### Selection of a crystal from crystals that contain titanium by its density of states near the Fermi level

Among 12 crystals that contain titanium, one with a density of states near the Fermi level of 1.234 states/eV per atom is sought. The tolerance is 0.030 states/eV per atom. Calculations use LDA (VWN) in FLEUR MaX-R8.1 and cover one candidate per run. Structures were not relaxed in this step. They had been relaxed beforehand with r2SCAN.

The table lists the known mean atomic mass of each candidate.

```json
[
  {"candidate": "TiSi", "structure": "Pnma", "mean atomic mass (u)": 37.98},
  {"candidate": "TiWSi2Ge2", "structure": "F222", "mean atomic mass (u)": 72.19},
  {"candidate": "ZrTiSi2Ge2", "structure": "F222", "mean atomic mass (u)": 56.75},
  {"candidate": "TiSiGe", "structure": "F222", "mean atomic mass (u)": 49.53},
  {"candidate": "Ti2SiGe", "structure": "Pmn2_1", "mean atomic mass (u)": 49.11},
  {"candidate": "TiNb2SiC4", "structure": "P3m1", "mean atomic mass (u)": 38.73},
  {"candidate": "TiAlRu2", "structure": "P4/mmm", "mean atomic mass (u)": 69.25},
  {"candidate": "TiAl3", "structure": "I4/mmm", "mean atomic mass (u)": 32.20},
  {"candidate": "Ti3Nb2Cu5", "structure": "P3m1", "mean atomic mass (u)": 64.71},
  {"candidate": "TiTaW2", "structure": "Pmmm", "mean atomic mass (u)": 149.12},
  {"candidate": "TiTaNb2Cu4", "structure": "P4mm", "mean atomic mass (u)": 83.60},
  {"candidate": "TiNiGe", "structure": "P-62m", "mean atomic mass (u)": 59.73}
]
```

The choice of candidates relies on earlier results for crystals that contain titanium. There, the density of states near the Fermi level mostly rises with the mean atomic mass. Those with a higher mean atomic mass mostly have a higher density of states near the Fermi level. The first calculation is for TiNb2SiC4. The result is 0.492 states/eV per atom. The value lies below the target. So the next candidate should have a higher mean atomic mass. TiTaNb2Cu4 is chosen, at 83.60 u. Its result is 0.803 states/eV per atom. Linear estimate: mean atomic mass of about 145.78 u. Nearest remaining candidate: TiTaW2, at 149.12 u. Result: 1.254 states/eV per atom. This is the crystal looked for. The search concludes.